## How to tune the volume per atom of TlGeN2 (P6_3/mmc) through the pressure

Our goal is a volume per atom of 16.345 Å³ for TlGeN2 (P6_3/mmc), within 0.070 Å³, and the setting we can change is the pressure. We find it by running PBEsol calculations in VASP 6.6.1. We cannot choose any setting we like here. The only ones we can run are 0, 1.5, 3 and 6 GPa.

To start, we run the calculation at 3 GPa. It gives 15.549 Å³. The value so far is too low. We know that pressure lowers the volume per atom, so the next setting should lie on the side this points to. We try 0 GPa, which gives 16.380 Å³. This is close enough to the target of 16.345 Å³, so the search ends after two runs.